A target volume per atom among crystals of space group P3m1

Which of 13 crystals of space group P3m1 reaches a volume per atom of 21.826 Å³, within 0.900 Å³? We answer by computing candidates in turn with SevenNet-0 in SevenNet. The following table gives the known mean atomic mass for all candidates.

| candidate | mean atomic mass (u) |
|---|---|
| GaSb2As3 | 89.7 |
| ZrSi3Ge4 | 58.2 |
| Y3ScO6 | 40.8 |
| Ca4As2S | 48.9 |
| Zn3HgS4 | 65.6 |
| Mg4Zn3NiO8 | 30.0 |
| Li2CuHgSb2 | 86.9 |
| Ni3Si5Bi | 58.4 |
| ZrSi3C4 | 27.9 |
| In6AsP5 | 76.6 |
| MgZnHgTe3 | 112.2 |
| AlCuIr | 94.2 |
| ZnCdSe2 | 83.9 |

Earlier results for crystals of space group P3m1 show that a higher mean atomic mass mostly goes with a larger volume per atom. This trend guides the choice of candidates. We compute ZrSi3C4 first and obtain 11.814 Å³. The result undershoots. A higher mean atomic mass should help, so we take Ni3Si5Bi (58.4 u). It returns 15.460 Å³. The last two results define a straight line. It meets the target at a mean atomic mass of roughly 111.7 u. We take MgZnHgTe3 (112.2 u), the nearest candidate left, and obtain 33.544 Å³. By a linear estimate, the target corresponds to a mean atomic mass of about 77.3 u. In6AsP5, at 76.6 u, is the nearest remaining choice. It yields 26.824 Å³. Since the value is above the target, we try Zn3HgS4, with a lower mean atomic mass of 65.6 u. This gives 21.802 Å³. This crystal is therefore the one sought, and the search ends.